The question is which of 12 crystals of space group Cm that contain carbon reaches a Young's modulus of 416.49 GPa, within 20.00 GPa. Each candidate is calculated in turn, with PET-OMat-S in UPET. Earlier calculations give the formation energy of each candidate. The table lists them.

| candidate | formation energy (eV/atom) |
|---|---|
| Ta2W4CN5 | -0.5153 |
| Ta2W4C3N3 | -0.5035 |
| Si4Ge4SnPbC2 | 0.4165 |
| Ta5WC2N4 | -0.8229 |
| Ge5C3 | 0.6038 |
| HfVSi8C10 | -0.1155 |
| Si3Pb2C5 | 0.5538 |
| Ta2CrW3C6 | -0.1534 |
| Si7Sn3C2 | 0.3620 |
| Zr5Hf2CN6 | -1.7165 |
| Si3Ge4Sn2C | 0.2493 |
| Ge3C | 0.4492 |

Guide for the search: in earlier results for crystals of space group Cm that contain carbon, the Young's modulus is mostly lower where the formation energy is higher. Run 1 is for Ta2W4C3N3. It gives 587.53 GPa. Too high. So the next candidate has a higher formation energy. This is Si3Ge4Sn2C, at 0.2493 eV/atom. Result: 95.07 GPa. A straight line through the last two results puts the target at a formation energy of about -0.2420 eV/atom. Of the candidates left, Ta2CrW3C6 comes nearest with -0.1534 eV/atom, and it gives 510.77 GPa. A straight line through the last two results puts the target at a formation energy of about -0.0621 eV/atom. Closest among those left is HfVSi8C10 (-0.1155 eV/atom), which gives 287.08 GPa. Status after four runs: no crystal found. The wanted formation energy lies between -0.1534 eV/atom and -0.1155 eV/atom, according to the data and the search rule. No candidate left to try has a formation energy in this window. The closest result came from Ta2CrW3C6 (510.77 GPa).